Here we search for the biaxial strain in the (0001) plane at which the minimum direct gap of GaAl3N4 (P3m1) equals 3.022 eV to within 0.020 eV, using revPBE+D3(BJ) in Quantum ESPRESSO 7.5. We took structures that had already been relaxed with PBEsol. We can only run the calculation at -1.5, 0, +1.5 and +3 %.

We start at 0 %, which gives 3.417 eV. We are above the target but do not yet know which way to go, so we also run at +3 %. That gives 3.028 eV. This meets the target of 3.022 eV within the tolerance, so no further runs are needed.